Controlling the mean nearest-neighbour distance of NiPtW2 (Pmmm) with the biaxial strain in the (001) plane

The question is at which biaxial strain in the (001) plane the mean nearest-neighbour distance of NiPtW2 (Pmmm) reaches 2.6267 Å, within 0.0008 Å. I answered it with PET-OMat-S calculations in UPET. Runs are restricted to the following settings: 0, +0.5, +1 and +1.5 %.

Starting at +0.5 %, the result is 2.6208 Å.
That is too low, and one run does not show which way to go, so the second run is at +1.5 %. It gives 2.6111 Å.
Linearly, the last two runs point to about -0.11 %. The nearest setting is 0 %, and the calculation there gives 2.6263 Å.
This is close enough to 2.6267 Å, and the search ends after three runs.